## Sifting through crystals that contain nickel for a given density

Which of 11 crystals that contain nickel has a density of 7.60 g/cm³, within 0.10 g/cm³? Calculations with PBEsol in VASP 6.6.1, one candidate at a time, can find out.

Each candidate comes with a known mean atomic mass, shown in the following table.

| candidate | structure | mean atomic mass (u) |
|---|---|---|
| TiNi | CsCl type | 53.28 |
| NiSi | rock salt | 43.39 |
| NiPdIrWMo | Cm | 127.42 |
| NiSi3 | Fm-3m | 35.74 |
| Ni2Ge | Pnma | 63.34 |
| CaNi2 | cubic Laves | 52.49 |
| Ni2P | P-62m | 49.45 |
| LaNi2As2 | I4/mmm | 81.23 |
| AlNi3 | Fmm2 | 50.77 |
| LaNi2Cu3 | P6/mmm | 74.49 |
| Ni3Si | P4mm | 51.04 |

A useful pattern holds for crystals that contain nickel in earlier results: a higher mean atomic mass mostly comes with a higher density. The first candidate is Ni3Si, and its density comes out as 8.18 g/cm³. Since the value is above the target, NiSi follows, its mean atomic mass of 43.39 u being lower. It returns 5.61 g/cm³. Joining the last two results with a straight line points to a mean atomic mass of roughly 49.31 u. That makes Ni2P, with 49.45 u, the next choice. It returns 7.62 g/cm³. That matches the target of 7.60 g/cm³, so this crystal is the one sought.